## Finding a target electron affinity among films that contain copper

Among 8 films that contain copper, which one has an electron affinity of 3.8 eV, within 0.1 eV? I find out with PBEsol calculations in SIESTA, one crystal at a time. For the structures themselves I relied on a prior relaxation with r2SCAN. Before starting, I list the band gap of the candidates, which earlier calculations have already provided.

| candidate | crystal structure | film | band gap (eV) |
|---|---|---|---|
| Cu2GeSe3(100) | Imm2 | 4.0 Å | 0.81 |
| Cu2GeS3(100) | Imm2 | 5.6 Å | 0.16 |
| LuZnCuAs2(11-20) | P3m1 | 4.0 Å | 1.29 |
| Cu2S(001) | P4_32_12 | 5.2 Å | 1.28 |
| CuSbS2(100) | Pnma | 15.0 Å | 0.22 |
| CaCuP(11-20) | P6_3/mmc | 4.0 Å | 1.20 |
| Cu2O(111) | Pn-3m | 7.2 Å | 0.60 |
| Cu2SiTe3(100) | Imm2 | 4.2 Å | 0.87 |

Earlier results for films that contain copper show that those with a larger band gap mostly have a smaller electron affinity. I use this to choose the next candidate.

1. Starting with LuZnCuAs2(11-20), I find 3.2 eV.
2. The result is below the target. I therefore choose Cu2SiTe3(100), with a smaller band gap of 0.87 eV, and get 3.8 eV.

That fits 3.8 eV within the tolerance, and the search ends after two runs.